Task: find which of 8 crystals of space group P4/mmm has a formation energy of −1.940 eV/atom, within 0.100 eV/atom. The formation energy is calculated for one candidate at a time with r2SCAN in GPAW.

The mean atomic mass is already known for all candidates and is listed as follows.

\begin{tabular}{lr}
\hline
candidate & mean atomic mass (u) \\
\hline
Ti2TaRu4W & 108 \\
CaNiO2 & 33 \\
Sr2TiPbO6 & 53 \\
RbTlH2 & 73 \\
Pb4Te2SeS & 149 \\
LaScAl2O6 & 33 \\
BiSb & 165 \\
Ba2NbAlO6 & 49 \\
\hline
\end{tabular}

For crystals of space group P4/mmm, earlier results link a higher mean atomic mass to a mostly higher formation energy. The next candidate is chosen on that basis.

1. First candidate: LaScAl2O6. Calculated formation energy: −3.345 eV/atom.
2. The value falls short of the target. Next is RbTlH2, which has a higher mean atomic mass (73 u). Result: 0.166 eV/atom.
3. Fitting a straight line to the last two results gives a mean atomic mass near 49 u. Ba2NbAlO6, with 49 u, is closest among those left and returns −3.148 eV/atom.
4. A straight line through the two latest points meets the target near a mean atomic mass of 58 u, so Sr2TiPbO6 (53 u) is chosen. Result: −2.597 eV/atom.

Search closed without a match. From the results so far and the rule guiding the search, the wanted crystal should have a mean atomic mass between 53 u and 73 u, yet none of the untried candidates falls in that range. The closest result was that of Sr2TiPbO6, at −2.597 eV/atom.